Calculations with PBE in Quantum ESPRESSO are used to determine the biaxial strain in the (0001) plane at which the band gap of KAs4IO6 (P6/mmm) equals 2.34 eV, within 0.02 eV. The settings at which a calculation may be performed are restricted to 0, +0.5, +1 and +1.5 %.

The search is begun at +1.5 %, where 2.03 eV is found. The first run was made at the extreme setting, and the value obtained is too low. Only settings on one side remain, so +0.5 % is taken next. It gives 2.24 eV. The linear estimate from the last two runs is about +0.02 %. Since 0 % is the nearest available setting, it is chosen, and it gives 2.34 eV. The result agrees with the target within the tolerance, so the search is stopped after three runs.